Calculations with rSCAN in GPAW determine at which thickness of a film with (10-10) faces the minimum direct gap of GaInCu2O4 (P-3m1) comes to 1.092 eV within 0.020 eV. A preceding relaxation with PBEsol provides the crystal structures used here. The available settings are limited to 5.4, 8.2, 10.9 and 13.6 Å.

We start at 13.6 Å and obtain 0.965 eV. Since the first run starts from the edge of the range and gives too low a value, the search can only move one way. The run with 8.2 Å follows and gives 1.105 eV. This satisfies the tolerance, and the search concludes.